This section searches 12 crystals of space group I-4 for one whose formation energy is −0.38 eV/atom, within 0.06 eV/atom. Each candidate is calculated separately with r2SCAN in VASP 6.6.1.

The table below lists the mean nearest-neighbour distance of each candidate as obtained in earlier calculations.

```
candidate,mean nearest-neighbour distance (Å)
BSbO4,1.5415
SiPbO4,1.7035
AlGaCdTe4,2.6658
AlGaAu2Se4,2.4616
CaMgPb2P4,2.6178
Ba2WMoO8,1.9446
ZnGa2Te4,2.6434
ZnGa2Se4,2.4281
Ga2CuAuS4,2.3189
ZnGa2S4,2.2922
GeCS4,1.9044
In2HgTe4,2.8247
```

In selecting candidates, use was made of the observation that crystals of space group I-4 with a larger mean nearest-neighbour distance mostly have a higher formation energy, according to earlier results.

For the first candidate, Ba2WMoO8, the formation energy comes out as −2.84 eV/atom. Since the result is too low, In2HgTe4 is chosen next for its larger mean nearest-neighbour distance of 2.8247 Å. Its calculated value is −0.41 eV/atom. This crystal is therefore the one sought.